### Selecting from films that contain aluminium by ionisation energy

The task is to find, among 10 films that contain aluminium, a crystal with an ionisation energy of 6.937 eV, within 0.100 eV. The ionisation energy is computed for one candidate after another, using WC in SIESTA 5.4.2. Before these calculations, all structures had been relaxed with PBEsol.

For each candidate, the band gap is known from earlier work. We list them here.

```
candidate         crystal structure    film  band gap (eV)
AlHO2(010)                     Pnma   5.7 Å           4.46
AlB2N3(100)                   I-4m2   5.4 Å           1.94
Al3Ga2InAs6(010)                 Cm   6.1 Å           0.28
AlAs(11-20)                wurtzite  12.0 Å           1.58
AlIn2As3(010)                  Imm2   6.3 Å           0.43
Al2Ga2GeO8(001)                C2/m  15.2 Å           1.36
Al5As3P2(100)                 I-4m2   5.9 Å           0.20
AlGa2P2N(11-20)                P3m1   7.3 Å           1.40
Al2TeC(11-20)                   R3m   7.3 Å           0.75
ScAlN2(11-20)                  R-3m   9.1 Å           0.82
```

Earlier results for films that contain aluminium show a trend. Those with a larger band gap mostly have a higher ionisation energy. We use this to guide the choice. Step 1: calculate Al3Ga2InAs6(010). The result is 5.185 eV. We are below the target. We therefore move to a larger band gap. The candidate AlB2N3(100) has 1.94 eV and gives 5.728 eV. Too low. Next comes AlHO2(010), with a larger band gap of 4.46 eV. It yields 7.276 eV. The results so far, together with the rule that guided the search, place the wanted crystal at a band gap between 1.94 eV and 4.46 eV. None of the untried candidates has a band gap in that range. The closest result was that of AlHO2(010), at 7.276 eV. The search therefore ends here without a match.